r2SCAN+rVV10 calculations in VASP, done one candidate at a time, are used to find which of 12 crystals that contain arsenic has a volume per atom within 0.50 Å³ of 29.03 Å³. We already have the mean atomic mass for each crystal, as follows.

```
candidate     structure  mean atomic mass (u)
SrRu2As2         I4/mmm                    88
GaAs        zinc blende                    72
As4Te3S3             Cm                    78
AlBAs2            P-6m2                    47
Ca3Ag3AsP2        P-62m                    65
TaNb3As2P2           Cm                    84
Cd2AsI             P3m1                   107
SbAsTe2Se           R3m                   106
Ga2SbAs           P-4m2                    84
AlAs           wurtzite                    51
B3AsN2            P-6m2                    23
Al4AsP3            Amm2                    34
```

We can use a trend from earlier results for crystals that contain arsenic: those with a higher mean atomic mass mostly show a larger volume per atom.

1. SrRu2As2 is the first candidate. Its result is 19.57 Å³.
2. Because the last result is too low, the next choice is Cd2AsI, a crystal with a higher mean atomic mass (107 u). It gives 33.23 Å³.
3. We next take SbAsTe2Se, whose mean atomic mass of 106 u is closest to the linear estimate of 101 u from the last two results. It gives 28.75 Å³.

That is within the tolerance, so the search ends with this crystal.